To find the share of C replaced by Si at which the lattice parameter a of C (diamond) comes to 3.5548 Å (within 0.0900 Å), I did a series of PBE calculations with VASP. The setup allows runs at 0, 37.5, 50, 87.5 and 100 %, but not at any other setting.

First I tried 87.5 % and got 5.1942 Å. The value was above the target, so I added a run at 100 % to see the direction. That gave 5.4687 Å. The last two runs, joined by a straight line, point to roughly 13 %. I used 0 %, the closest available, and it gave 3.5734 Å. Since that falls inside the tolerance, no further runs were needed. In total it took three runs.